Target: a mean nearest-neighbour distance of 2.441 Å, within 0.001 Å, for Al3InAs3P (Pm). Setting varied: strain along [001] under uniaxial stress. Method: PBEsol in GPAW 26.7.0. Calculations are available only at -2.4, -1.6, -0.8 and 0 %.

Run one, at −1.6 %: 2.438 Å.

The value so far is too low. Since stretching a crystal usually moves its atoms apart, the next run uses 0 %, which gives 2.444 Å.

A straight line through the last two runs reaches the target at about −0.80 %. The nearest available setting, −0.8 %, gives 2.441 Å.

This is within the tolerance, so the search ends.